Which biaxial strain in the (10-10) plane brings the volume per atom of SiGe (P-6m2) to 20.98 Å³, within 0.05 Å³? Calculations with SevenNet-l3i5 in SevenNet can answer this. No settings other than -3.6, -2.4, -1.2 and 0 % can be used for the runs.

At 0 %, the calculation gives 21.98 Å³. At this point the result is too high. It is known that stretching a crystal usually gives it more volume, so the search moves to -2.4 %. This gives 21.32 Å³. A straight line through the last two runs reaches the target at about -3.6 %. The nearest available setting is -3.6 %, which gave 21.00 Å³. This meets the target within the tolerance. The search is complete after three runs.